Screening crystals of three elements by minimum optical phonon frequency

Which of 11 crystals of three elements has a minimum optical phonon frequency of 74.19 cm⁻¹, within 6.00 cm⁻¹? The minimum optical phonon frequency was calculated with PET-OMat-S in UPET 0.3.1, one candidate at a time. For reference, here is the bulk modulus of every candidate, taken from previous calculations.

| candidate | structure | bulk modulus (GPa) |
|---|---|---|
| Mn3Ni3Ge2 | Amm2 | 93 |
| Cu6AsP3 | R-3m | 96 |
| Si5SnC4 | Cm | 108 |
| TiV2W | Heusler | 173 |
| InAlN2 | R-3m | 189 |
| Ge6SnPb | P3m1 | 45 |
| Ti3C2F | P-4m2 | 140 |
| NiCu2Ag | P2/m | 142 |
| Pt4GeTe5 | R-3m | 90 |
| CaYAl8 | Cmmm | 62 |
| Mo3Si5Ge | Cm | 194 |

Earlier data on crystals of three elements point the way here. Those with a higher bulk modulus mostly show a higher minimum optical phonon frequency.

First in line is Mo3Si5Ge. Its minimum optical phonon frequency is 148.49 cm⁻¹.

The result lies above the target. We therefore moved to a lower bulk modulus and tried Ti3C2F (140 GPa), which gives 94.48 cm⁻¹.

A straight line through the last two results puts the target at a bulk modulus of about 120 GPa. Of the crystals left, Si5SnC4 comes nearest (108 GPa), and it gives 78.21 cm⁻¹.

Si5SnC4 meets the target with 78.21 cm⁻¹, after three runs.